To find which of 11 crystals that contain gallium reaches an effective hole mass of 0.583 mₑ within 0.040 mₑ, the candidates are calculated one after another with SIESTA at the PBEsol level. Structural relaxation preceded the calculations and was performed with r2SCAN. The band gap of each candidate is known from earlier calculations and is listed in the following table.

| candidate | band gap (eV) |
|---|---|
| Mg4Ga2Ag2Se3S5 (P1) | 1.9 |
| Ga3B2P5 (R3m) | 0.5 |
| AlGa7N8 (Cm) | 2.2 |
| Sc2GaIn3N6 (Cm) | 1.3 |
| GaB3P4 (Cm) | 0.4 |
| ScAl2Ga3N6 (P-4m2) | 2.4 |
| Al2GaIn3N6 (Cm) | 1.0 |
| Sc2GaIn2N5 (R3m) | 0.9 |
| AlGa3InN5 (Cm) | 0.8 |
| GaAl3N4 (Cm) | 3.6 |
| Li4AlGa3O8 (P1) | 3.7 |

The choice of candidates was guided by earlier results for crystals that contain gallium, in which a larger band gap is mostly accompanied by a larger effective hole mass. The first calculation, for Sc2GaIn3N6, returns 0.943 mₑ. As the result exceeds the target, the search turns to a crystal with a smaller band gap, namely GaB3P4 (0.4 eV), and obtains 0.277 mₑ. The linear estimate points to a band gap of about 0.8 eV, and among the crystals still available AlGa3InN5, at 0.8 eV, lies closest. It gives 0.569 mₑ. This crystal is therefore the one that was sought, and the search ended there.